For GeO2 (rutile), the minimum direct gap depends on the strain along [001] under uniaxial stress. The aim is to find the setting that gives 1.608 eV within a tolerance of 0.020 eV, and PBE calculations in VASP are used for this. The geometries were taken from an earlier relaxation carried out with PBEsol. The settings at which a calculation may be performed are restricted to -3, -2, -1 and 0 %.

At −2 %, the calculation yields 1.727 eV.

The value exceeds the target, but one run does not show which way to go. A further run at −1 % is made, and 1.622 eV is obtained. This value is accepted, as it lies within the tolerance of the target.